To find which of 13 crystals that contain gallium has a mean nearest-neighbour distance of 2.858 Å within 0.030 Å, we run PET-OMAD-S calculations in UPET, one candidate at a time.

For guidance, the table below gives the known mean atomic mass of every candidate.

| candidate | structure | mean atomic mass (u) |
|---|---|---|
| Al2Ga4P3N3 | P3m1 | 38.98 |
| Al3GaSb4 | Cm | 79.71 |
| Sc2Ga5InN8 | P-42m | 41.59 |
| GaB5As3P3 | P3m1 | 36.79 |
| GaAlSb2 | R-3m | 85.06 |
| Ga3Ni2Ru | P-3m1 | 71.27 |
| Mg6GaSb | Pmm2 | 42.16 |
| AlGaAg2Se2S2 | C2 | 66.81 |
| GaAgO2 | R3m | 52.40 |
| Ga3B2SbAs4 | R3m | 65.22 |
| Sc2AlGa2N5 | I-4m2 | 32.64 |
| GaMo6As | Pm-3 | 90.04 |
| Ga3In2As5 | Imm2 | 81.34 |

Earlier results for crystals that contain gallium show that those with a higher mean atomic mass mostly have a larger mean nearest-neighbour distance, which helps guide the choice here.

Starting with GaB5As3P3, the calculation gives 2.040 Å.

The value falls short, so we move to GaAlSb2, with a higher mean atomic mass of 85.06 u, and obtain 2.843 Å.

This crystal fits the target of 2.858 Å, which ends the search.